At which biaxial strain in the (001) plane does the minimum direct gap of Li4Ti2SiGeO10 (P-4m2) come to 3.59 eV? We accept results within 0.01 eV. The calculations use PBE in SIESTA 5.4.2. The relaxation of the structures was done beforehand, with PBEsol. Only the following settings are possible for the runs: 0, +1.2, +2.4 and +3.6 %.

We start at 0 %. The result is 3.77 eV. The search started at one end of the range, and the result was too high. That leaves only the settings on one side. I chose +2.4 % for the next run. The result was 3.67 eV.

The last two runs give a linear estimate of about +4.3 %. The nearest available setting is +3.6 %. It gives 3.60 eV. This is within the tolerance of the target, so the search ends.